### Finding the biaxial strain in the (010) plane that gives BN (Fmm2) a target density

We search for the biaxial strain in the (010) plane that brings the density of BN (Fmm2) to 2.34 g/cm³ ± 0.01 g/cm³. All runs use GFN1-xTB in tblite. Calculations can be done at -3, -1.5, 0, +1.5 and +3 % only.

The search begins at 0 %, which gives 2.22 g/cm³.

The last result is too low, and stretching a crystal usually lowers its density. The next setting is -3 %. It yields 2.35 g/cm³.

That is close enough to 2.34 g/cm³. No further runs are needed.

An interpolation between runs puts the exact value of 2.34 g/cm³ at about -2.77 %.